Among 12 crystals of four elements, one with a formation energy within 0.0500 eV/atom of -0.5524 eV/atom is sought. Calculations with LDA in CP2K are run for one candidate at a time. Known values of mean atomic mass for all candidates are listed here.

| candidate | structure | mean atomic mass (u) |
|---|---|---|
| Sc2Al2InN5 | C2/m | 33 |
| KTiPBr | R3m | 49 |
| In4TeSeS2 | R3m | 91 |
| Sb2As2Te5Se | Cm | 111 |
| CuBiSbCl | P3m1 | 107 |
| AlGa2InSe6 | Cm | 76 |
| MgTi2GeO6 | R3 | 29 |
| Ga4Sb2PN | I-4 | 71 |
| Al4GeSb2Te | I-42m | 69 |
| Cd4SnTe4Se | R3m | 116 |
| Ca2Mg4Te3S3 | C2/m | 55 |
| ZnHg3Te2Se2 | Pm | 135 |

Among crystals of four elements, a higher mean atomic mass has mostly gone with a higher formation energy in earlier results, and the search uses this as a guide. For Cd4SnTe4Se, the first candidate, the result is -0.2985 eV/atom. The result exceeds the target. Moving to a lower mean atomic mass, the next candidate is CuBiSbCl (107 u), which gives -0.2007 eV/atom. Contrary to the rule of thumb, CuBiSbCl took the value further from the target. Clearly mean atomic mass does not decide everything, and the search continues. With the result too high, In4TeSeS2 follows, having a lower mean atomic mass of 91 u. It gives -0.4890 eV/atom. Following a straight line through the previous two results, a mean atomic mass of about 87 u should hit the target. The candidate nearest to that is AlGa2InSe6 (76 u), giving -0.5764 eV/atom. That makes it the crystal sought, and the search stops after four runs.